We want to find the strain along [010] under uniaxial stress at which CuAuSn2 (Pmma) has a volume per atom of 21.601 Å³, allowing a tolerance of 0.020 Å³. The calculations use PBE in GPAW 26.7.0. We were able to run the calculations at -3, -1.5, 0, +1.5 and +3 %, and at no other settings.

The first run, at 0 %, gives 21.694 Å³.

With the value too high, the choice of the next setting follows from the fact that stretching a crystal usually gives it more volume. Accordingly, -3 % is tried next, and it yields 21.510 Å³.

From a straight line through the latest two values, the target falls at roughly -1.5 %. Running the nearest setting, -1.5 %, gives 21.595 Å³.

The result is close enough to the target of 21.601 Å³, and the search stops after three runs.

All runs discussed so far are summarized in the following table, listed in the sequence in which they were carried out.

\begin{tabular}{lr}
\hline
strain (\%) & volume per atom (Å³) \\
\hline
0 & 21.694 \\
-3 & 21.510 \\
-1.5 & 21.595 \\
\hline
\end{tabular}